The target is a volume per atom of 24.19 Å³ for In2SbN (R3m), within 0.01 Å³, and the setting to find is the strain along [11-20] under uniaxial stress. The runs used r2SCAN in VASP. The available settings for runs are -1.5, -0.75, 0, +0.75 and +1.5 %, and no others.

I started at −0.75 %, which gives 24.06 Å³. The value so far is too low. Since stretching a crystal usually gives it more volume, the next run was +0.75 %, which gave 24.19 Å³. That is within the tolerance of the target, so the search ends here.